This search looks for the share of C replaced by B that brings the lattice parameter a of SnC (zinc blende) to 5.0337 Å, to within 0.0030 Å, using PBEsol in Quantum ESPRESSO 7.5. Because runs can only be performed at 0, 6.25, 12.5 and 25 %, the question comes down to choosing among these settings.

A first calculation at 12.5 % yields 5.0629 Å. Too high, then. With just one result there is no telling which way to turn, so the search tries 25 % next and obtains 5.0926 Å.

Fitting a straight line to the last two points puts the target near 0.2 %. At 0 %, the nearest setting available, the result is 5.0329 Å. This result is close enough to the target of 5.0337 Å, and the search stops.